### Searching crystals that contain strontium for a target Young's modulus

The aim is to find, among 14 crystals that contain strontium, a crystal whose Young's modulus comes to 222.2 GPa within 7.0 GPa. The Young's modulus of one candidate at a time is calculated with SevenNet-l3i5 in SevenNet 0.13.0.

For each candidate, the formation energy is already available from earlier calculations and is collected in the table that follows.

```
candidate       structure  formation energy (eV/atom)
BaSrHf2O6            Cmmm                       -3.37
Sr2HfRuO6            C2/m                       -2.58
Sr4ZrHfO8            P2/m                       -3.12
Ba2SrZr3O9         P4/mmm                       -3.22
SrZrI2              P-3m1                       -0.70
SrMg2N2              P4mm                       -0.62
SrCa2P2             P-3m1                       -1.13
SrSb2O6             P-31m                       -1.92
SrCa3Sc2Ru2O12         R3                       -2.45
Sr2ZrTiO6           Fm-3m                       -3.17
SrZrAl2O6          P4/mmm                       -2.90
Sr2ScTaO6            Amm2                       -3.14
SrZrNi4Si4           P4mm                       -0.67
Ba2SrNb3O9          P-3m1                       -2.76
```

Earlier results for crystals that contain strontium show that those with a higher formation energy mostly have a lower Young's modulus, and this guided the choice of candidates.

The first candidate is SrMg2N2, which gives 54.7 GPa.

To bring the value up, the search turns to Sr4ZrHfO8, which has a lower formation energy of -3.12 eV/atom. Its result is 142.5 GPa.

Since the value lies below the target, the search moves to a lower formation energy and takes BaSrHf2O6 (-3.37 eV/atom), which yields 232.9 GPa.

A linear estimate from the last two results suggests a formation energy of about -3.34 eV/atom. Among the crystals not yet calculated, Ba2SrZr3O9 is the closest, at -3.22 eV/atom, and its result is 217.6 GPa.

This crystal is the one that was looked for, and the search stopped here.